Which of these 9 crystals of space group P6/mmm reaches a Young's modulus of 171.52 GPa within 9.00 GPa? Running them in turn with MACE-MPA-0 in MACE.

Volume per atom of the candidates, from earlier calculations:

| candidate | volume per atom (Å³) |
|---|---|
| ScRh5 | 16.635 |
| HfCo6Si6 | 12.001 |
| NbRh6Ge6 | 15.605 |
| HfCo3P2 | 11.836 |
| NbIr6Ge6 | 15.796 |
| NbCo6Ge6 | 13.132 |
| SrSi2 | 22.955 |
| HoB2 | 11.690 |
| TlSb2 | 29.774 |

We pick using a trend seen before in crystals of space group P6/mmm. Those with a larger volume per atom mostly have a lower Young's modulus. The trend is not assumed beyond crystals of space group P6/mmm.

Started with NbIr6Ge6. Got 150.34 GPa. Under target, so smaller volume per atom next. Candidate NbRh6Ge6, volume per atom 15.605 Å³. Result: 178.28 GPa. This crystal is the one we wanted. Search done after two runs.